### Selecting from crystals that contain zinc by formation energy

Among 12 crystals that contain zinc, one with a formation energy of -0.721 eV/atom (tolerance 0.060 eV/atom) is sought. Each candidate is calculated separately, PBE+D3(BJ) in SIESTA.

The table lists the volume per atom of each candidate, taken from earlier calculations.

```
candidate,structure,volume per atom (Å³)
CaZn3O4,P-43m,13.21
ZnCdGeO4,Pmma,12.11
MgZnO2,P3m1,12.11
Zn2Cd2SeS3,P3m1,22.73
ZnIn2Te2Se2,Fmm2,30.64
ZnSnN2,R-3m,11.45
Zn5Cd3S8,Pm,21.31
Zn5Hg3S8,Pm,21.45
MgZn6CdS8,P-42m,20.83
ZnIn2Se4,Ama2,27.06
ZnCdHgSe3,P3m1,27.57
ZnGa2Se4,Aem2,24.19
```

Earlier results for crystals that contain zinc show that those with a larger volume per atom mostly have a higher formation energy. This guides the choice of the next candidate.

The first candidate is ZnGa2Se4. Its formation energy comes out as -0.610 eV/atom. Too high, so a crystal with a smaller volume per atom is next: Zn2Cd2SeS3 (volume per atom 22.73 Å³). It gives -0.737 eV/atom. This crystal matches the target within the tolerance, which ends the search after two runs.